### Tuning the minimum direct gap of SiGeO4 (P-42_1m) by biaxial strain in the (001) plane

To establish the biaxial strain in the (001) plane that gives SiGeO4 (P-42_1m) a minimum direct gap of 2.77 eV, within 0.02 eV, a series of PBEsol calculations is run in VASP 6.6.1. Calculations are available only at -1, 0, +1 and +2 %.

A first calculation at 0 % yields 2.96 eV. The value is higher than the target. To establish which way to proceed, a second calculation is performed at +1 %, which yields 2.85 eV. A straight line through the two most recent results suggests the target near +1.7 %. The closest available setting is at +2 %, and there the value is 2.76 eV. The value is thus close enough to the target of 2.77 eV, and the search concludes.